We look for a crystal among 14 crystals that contain tin whose density is 5.55 g/cm³, within 0.20 g/cm³. The density is calculated with PBEsol, using GPAW, for one candidate after the other. Here are the candidates with their mean atomic mass, which is known in advance.

```
candidate,mean atomic mass (u)
TiSnS4 (Imma),49.14
Si8GeSn3 (P31m),54.45
IrSn (NiAs type),155.47
Cs2GeSnCl6 (Pm),66.99
ZrSnSe4 (P-4m2),87.64
CuSn2 (fluorite),100.32
SiSn3O8 (Immm),42.68
Sn4SeS3 (Pm-3m),81.25
CuAuSn2 (Pnnm),124.48
Si4Ge5Sn (Imm2),59.42
CrCuSnS4 (Imma),51.78
Si2Sn (P3m1),58.29
Ba2Sn2Te3Se3 (Cm),113.18
LuCuSn (P6_3mc),119.08
```

The choice of candidate is guided by earlier results for crystals that contain tin, in which a higher mean atomic mass mostly came with a higher density.

The first candidate is CrCuSnS4, with a density of 4.70 g/cm³. Too low. The next choice is Si2Sn, with a higher mean atomic mass of 58.29 u, and it yields 3.96 g/cm³. The result for Si2Sn went the wrong way, despite the rule of thumb. The mean atomic mass alone does not settle the question, so we keep searching. Since the result is below the target, we look for a higher mean atomic mass. Sn4SeS3, at 81.25 u, gives 5.55 g/cm³. This result meets the tolerance, so this crystal is the one we wanted.